Among 12 tungsten-doped crystals, one with a maximum gap near the Fermi level of 0.51 eV within 0.10 eV is sought. Each candidate is calculated separately using r2SCAN+rVV10 in the unnamed code.

The following table gives the change in volume per atom of every candidate. These values come from earlier calculations.

| candidate | crystal structure | defect | change in volume (%) |
|---|---|---|---|
| GaSb | zinc blende | W-doped, cell of 32 atoms | 0.305 |
| ZrSiO4 | I4_1/amd | W-doped, cell of 48 atoms | −0.526 |
| Mo3Se4 | R-3 | W-doped, cell of 28 atoms | −0.162 |
| TiO2 | Pnma | W-doped, cell of 24 atoms | 1.135 |
| ZrS2 | CdI2 type | W-doped, cell of 27 atoms | −2.336 |
| HfSiO4 | I4_1/amd | W-doped, cell of 48 atoms | 2.288 |
| LaVO4 | P2_1/c | W-doped, cell of 24 atoms | 1.088 |
| SiC | P6_3mc | W-doped, cell of 32 atoms | 2.526 |
| MoS2 | P6_3/mmc | W-doped, +0.75% biaxial strain in the (0001) plane, cell of 24 atoms | 0.059 |
| Sb2S3 | Pnma | W-doped, cell of 40 atoms | −0.862 |
| GeBi2Te4 | R-3m | W-doped, cell of 28 atoms | −1.626 |
| ZnSnP2 | I-42d | W-doped, cell of 32 atoms | −1.127 |

For tungsten-doped crystals, earlier results indicate that the maximum gap near the Fermi level is mostly larger when the change in volume per atom is larger. This rule guided the next choice.

The search begins with W-doped MoS2, which gives 1.01 eV. Because the result is too high, W-doped ZrSiO4 is calculated next, as its change in volume per atom of −0.526 % is smaller. It gives 2.87 eV. Contrary to the rule of thumb, W-doped ZrSiO4 gives a value further from the target, so change in volume per atom is not the only factor. Since the value is too high, the next candidate should have a smaller change in volume per atom. W-doped ZrS2 (−2.336 %) is chosen and gives 0.36 eV. The value is under the target. Next is W-doped GeBi2Te4, whose change in volume per atom is larger, at −1.626 %. The result is 0.39 eV. Too low a value calls for a larger change in volume per atom. The next candidate, W-doped ZnSnP2 with −1.127 %, gives 0.38 eV. The result for W-doped ZnSnP2 moved away from the target, against the rule of thumb. The change in volume per atom therefore does not determine the result alone. Since the value is too low, the next candidate should have a larger change in volume per atom. W-doped Sb2S3 (−0.862 %) is chosen and gives 0.47 eV. With this result the search is complete: this crystal is the one required.